So here's the problem: for In2SbAs (P-4m2), what share of In replaced by Al gives a density of 4.697 g/cm³, to within 0.090 g/cm³? We'll work it out with PET-OMAD-S+D3(BJ) calculations in UPET. We can only run the calculation at a fixed set of settings, namely 0, 25, 50, 75 and 100 %.

So first we try 25 %. That gives 5.502 g/cm³. The result is too high. To find out which direction helps, we make a second run at 50 %, which comes out at 5.104 g/cm³.

Using a straight line through the two latest runs, we'd expect the target at about 76 %. We run the nearest setting, 75 %, and get 4.657 g/cm³. That is within the tolerance, so the search ends here, after three runs.